For ZrHfO4 (P4/mmm), the question is which pressure yields a band gap of 3.335 eV, within 0.006 eV. The answer is sought through PBEsol calculations performed with the unnamed plane-wave code. Calculations are available only at the following settings: 0, 5, 10 and 15 GPa.

The first run, at 0 GPa, gives 3.293 eV. An extreme setting was used for the first run, and the resulting value fell short of the target. The remaining settings all lie on one side of it. Of these, 5 GPa came next and gave 3.337 eV.

With this result inside the tolerance, the search stops. By interpolation, a value of precisely 3.335 eV corresponds to roughly 4.77 GPa.